# Finding the biaxial strain in the (001) plane that gives SiO2 (I-42d) the wanted volume per atom

To find at which biaxial strain in the (001) plane the volume per atom of SiO2 (I-42d) comes to 15.363 Å³, within 0.020 Å³, we ran calculations with PET-OMAD-S in UPET. The available settings are limited to -0.5, 0, +0.5 and +1 %, and no runs are possible between or beyond them.

At +1 %, the first calculation gives 15.500 Å³. With the result too high, the choice of the next setting follows from the fact that stretching a crystal usually gives it more volume. Running 0 % gives 15.245 Å³. From the last two runs, a linear estimate places the target near +0.46 %. The run at +0.5 %, the nearest available setting, gives 15.371 Å³. The value falls within the tolerance of the target, which completes the search in three runs.